Biaxial strain in the (0001) plane and the density of CaMg14Nb (P-6m2)

At which biaxial strain in the (0001) plane does the density of CaMg14Nb (P-6m2) reach 2.108 g/cm³, within 0.006 g/cm³? We answer this with PBEsol calculations in the unnamed code. Runs are only possible at the settings -1.6, -0.8, 0, +0.8 and +1.6 %.

The first run, at +0.8 %, gives 2.137 g/cm³. The value so far is too high. Since stretching a crystal usually lowers its density, the next setting is +1.6 %, which gives 2.110 g/cm³. With this result inside the tolerance, the search is complete.